Searching crystals that contain germanium for a given shear modulus

Which of 11 crystals that contain germanium has a shear modulus of 156.01 GPa, to within 4.00 GPa? We calculate the shear modulus for one candidate at a time, using rigid-ion Morse in LAMMPS 22 Jul 2025.

Earlier calculations give the volume per atom of each candidate, as listed in the table below.

```
candidate            volume per atom (Å³)
TiGe2SnO8 (Cmm2)                     10.3
Zr3GeO8 (R-3m)                       10.5
ZrGeSn2O8 (Pm)                       11.5
ZrSi2GeO8 (C2)                       16.1
ZrSiGeSnO8 (I-4)                     10.3
TiSiGe2O8 (Pmmn)                      9.4
SiGe3O8 (P2/m)                        9.1
ZrGeO4 (P4/nbm)                      10.4
Li2Al2SiGe3O12 (P1)                  10.6
MgZn3Si2Ge2O12 (P1)                  11.8
MgGe2O5 (Cmcm)                       10.8
```

Earlier results for crystals that contain germanium show that volume per atom and shear modulus mostly move in opposite directions, so that a larger volume per atom tends to go with a smaller value of shear modulus. We use this to guide the choice among the candidates.

For ZrSiGeSnO8, our first candidate, the result is 87.80 GPa.

We are below the target and therefore move to a smaller volume per atom. For SiGe3O8, at 9.1 Å³, we find 156.50 GPa.

The result meets the condition, so this is the crystal sought, found after two runs.